Candidates for a target mean nearest-neighbour distance among crystals that contain cobalt

Among 10 crystals that contain cobalt, one with a mean nearest-neighbour distance of 2.1141 Å, within 0.0200 Å, is sought. Calculations use PBE in VASP, one candidate per run. The table below gives the mean atomic mass of every candidate, which is known beforehand.

| candidate | structure | mean atomic mass (u) |
|---|---|---|
| MnFe3CoPd3 | Pmm2 | 75.08 |
| SrCoNiAs2 | I-4m2 | 71.02 |
| Ga5Co2Ru3 | R-3m | 76.97 |
| CoPdSeO | R3m | 65.08 |
| Mg2Co2N | P4/mmm | 36.10 |
| Cd2Co3Ni3C2 | P4mm | 60.17 |
| Fe2CoNiPt3Rh | Pm | 114.68 |
| CoRh3 | Cu3Au type | 91.92 |
| CoAgB2 | Amm2 | 47.11 |
| FeCo2 | CdI2 type | 57.90 |

Within crystals that contain cobalt, earlier results link a higher mean atomic mass to a larger mean nearest-neighbour distance in most cases. The selection relies on this.

The search starts with SrCoNiAs2, which gives 2.5422 Å.

Since the value exceeds the target, Mg2Co2N is chosen next for its lower mean atomic mass of 36.10 u. Result: 2.1249 Å.

This crystal meets the target of 2.1141 Å within tolerance. The search ends after two runs.